A wanted volume per atom for HfGeSnC (R3m): finding the right pressure

Here it is shown how the pressure can be found at which the volume per atom of HfGeSnC (R3m) equals 20.79 Å³ to within 0.05 Å³. Each run is a calculation with PET-OMat-S in UPET 0.3.1. The choice of settings is limited, since a run can be set up only at 0, 1, 2 and 3 GPa.

The first run is made at 3 GPa, and a value of 20.42 Å³ is obtained.

The result obtained so far is too low. This can be corrected by using the fact that pressure lowers the volume per atom. On that basis 1 GPa is chosen, giving 20.89 Å³.

The target lies between the results at 1 GPa and 3 GPa, so the next run is made at 2 GPa, between the two. It gives 20.64 Å³.

The search ends here without success. Between 1 GPa and 2 GPa there is no further setting, and the target of 20.79 Å³ is passed somewhere between their results, yet both lie outside the tolerance. 1 GPa gives the nearest value, 20.89 Å³. Interpolating linearly, about 1.4 GPa would be needed.

The table below summarises the runs described above, listed in the order in which they were performed.

| pressure (GPa) | volume per atom (Å³) |
|---|---|
| 3 | 20.42 |
| 1 | 20.89 |
| 2 | 20.64 |